# KLaRuO4 (I4mm): adjusting biaxial strain in the (001) plane to reach a prescribed volume per atom

At what biaxial strain in the (001) plane does KLaRuO4 (I4mm) attain a volume per atom of 14.18 Å³, to within 0.05 Å³? Calculations with r2SCAN in the unnamed code are used to answer this. Within this study, a crystal can be evaluated at 0, +1.5, +3 and +4.5 % only.

A first calculation is made at 0 % and returns 13.51 Å³.

The result up to this point is too low. Given that stretching a crystal usually gives it more volume, the setting +3 % is examined next. It gives 14.08 Å³.

The direction of the last step was correct, but its size was insufficient. At +4.5 %, further along, the result is 14.35 Å³.

The search ends without a setting that satisfies the tolerance. Between the neighbouring settings +3 % and +4.5 % the result passes the target of 14.18 Å³, but neither is close enough. The best available is +3 %, at 14.08 Å³. Linear interpolation places the target at about +3.6 %.